The question is at which biaxial strain in the (0001) plane the mean nearest-neighbour distance of Ag3AsSe3 (R3c) reaches 2.4868 Å, within 0.0005 Å. It is answered by PET-MAD-S 1.6 calculations in UPET 0.3.1. The runs are restricted to -3, -2, -1 and 0 %.

A starting run at 0 % yields 2.4912 Å. Because stretching a crystal usually moves its atoms apart, a value that is too high indicates on which side the next setting should lie. The setting −1 % was taken and yielded 2.4866 Å.

The result lies close enough to the target, and no further runs are needed. In total, two runs were made. About −0.96 % is obtained by interpolation as the setting for exactly 2.4868 Å.